Our goal is a volume per atom of 19.9 Å³, within 0.6 Å³, among 17 crystals of space group Fm-3m that contain fluorine. We compute the volume per atom of one candidate after another with PBE in VASP 6.6.1.

The table lists the mean atomic mass of each candidate, which we already know.

| candidate | mean atomic mass (u) |
|---|---|
| Bi3F | 161 |
| HfTl2F6 | 78 |
| CdTeF6 | 44 |
| La3F | 109 |
| IrGeF6 | 47 |
| SiH8N2F6 | 10 |
| Re3F | 144 |
| HgF6 | 45 |
| MgAg2F6 | 39 |
| Cs2AgSbF6 | 61 |
| Cs2LiMoF6 | 48 |
| Ba2SnF6 | 56 |
| Rb2AuPtF6 | 68 |
| NaYHf2F6 | 58 |
| Ga2PtF6 | 50 |
| MgZrF6 | 29 |
| BeRuF6 | 28 |

For crystals of space group Fm-3m that contain fluorine, earlier results link a higher mean atomic mass to a larger volume per atom in most cases. We let this steer the search.

1. Our first choice, Rb2AuPtF6, yields 18.4 Å³.
2. We need a higher value, so we choose HfTl2F6, with a higher mean atomic mass of 78 u. Its result is 20.1 Å³.

So this is the crystal we want. The search takes two runs in total.